## Density of Zn3Bi2 (Pn-3m) as a function of pressure

At which pressure does Zn3Bi2 (Pn-3m) have a density of 7.895 g/cm³, within 0.040 g/cm³? To be answered by PBEsol calculations in GPAW. Runs are available only at 0, 1.5, 3 and 6 GPa.

The first calculation, at 0 GPa, gives 7.630 g/cm³. Value so far is too low. Since pressure raises the density, the next setting is 3 GPa, which gives 8.092 g/cm³. Estimate by straight line: 1.7 GPa. Next run at 1.5 GPa: 7.875 g/cm³. The result is close enough to 7.895 g/cm³. Search ends.